Calculations with PBE in Quantum ESPRESSO are used to find the biaxial strain in the (001) plane that brings the mean nearest-neighbour distance of Si4GeSn3 (Cm) to 2.493 Å within 0.002 Å. Calculations are available only at the following settings: -1.2, 0, +1.2 and +2.4 %.

The starting point is 0 %. The result there is 2.506 Å. At this stage the result is too high. It is known that stretching a crystal usually moves its atoms apart. The search therefore moves to −1.2 %, where the value is 2.493 Å. The result is close enough to the target, and the search stops after two runs.